We look for the biaxial strain in the (0001) plane at which VWSe3S (P3m1) has a maximum atomic spin moment of 1.078 μB. A deviation of up to 0.005 μB is accepted. Each run is a PBE calculation with CP2K 2026.2. The geometries come from an earlier relaxation with PBE+D3(BJ). Runs can be done at 0, +1, +2 and +3 % and nowhere else. Any answer has to come from one of these settings.

Starting point: +2 %. This gives 1.147 μB. The result lies above the target. A second run at 0 % should show the direction. It gives 1.077 μB. The result falls within the tolerance. The search is done, with two runs in total. For exactly 1.078 μB, interpolation gives a setting of about +0.03 %.